The task: find among 14 crystals that contain tin one whose band gap is 2.287 eV, within 0.100 eV. I worked through the candidates one at a time with RPBE in GPAW. Before these calculations, I had relaxed the crystal structures with PBEsol. For every candidate, the mean atomic mass is already known:

| candidate | mean atomic mass (u) |
|---|---|
| TiSnPb2O6 (Pmm2) | 68 |
| Ti2SnO (Cmmm) | 58 |
| ZnSnP2 (I-42d) | 62 |
| Ga4SnO8 (C2/m) | 40 |
| MgSnO3 (R-3) | 38 |
| SnO2 (rutile) | 50 |
| NiCuSn8 (C222) | 107 |
| NaLaSn2O6 (I-42m) | 50 |
| LiAg2Sn (Heusler) | 85 |
| Si2GeSnO8 (C2) | 31 |
| WSnO5 (Pmm2) | 55 |
| KLaSn2O6 (P4/mmm) | 51 |
| Ti2SnPb3O9 (P4/mmm) | 65 |
| NiAgSn8 (C222) | 112 |

Among crystals that contain tin, earlier results suggest that a higher mean atomic mass mostly goes with a smaller band gap. That gave me a way to choose.

1. First up is MgSnO3, with a band gap of 2.932 eV.
2. Since the value is too high, I chose KLaSn2O6, with a mean atomic mass of 51 u, which is higher. The result is 1.644 eV.
3. That is too low, so next comes a crystal with a lower mean atomic mass: Ga4SnO8, with 40 u. It gives 2.288 eV.

This crystal fits the target of 2.287 eV, and I stopped there after three runs.